At which biaxial strain in the (001) plane does the minimum direct gap of Na2HgO2 (I4/mmm) come to 1.64 eV, within 0.02 eV? This question is answered here with PBE+D3(BJ) calculations in VASP. Only the settings -4.5, -3, -1.5 and 0 % were available for the runs.

A first run was made at -4.5 % and gave 1.61 eV. A value below the target was obtained in the first run, which used a setting at one end of the range. The search is therefore continued on the one remaining side, with -3 %. The result is 1.69 eV. Neither -4.5 % nor -3 % meets the tolerance, although the target of 1.64 eV lies between their results and the two settings are neighbours. The closest result is 1.61 eV, from -4.5 %. Drawing a straight line between both results gives about -3.9 % for the target.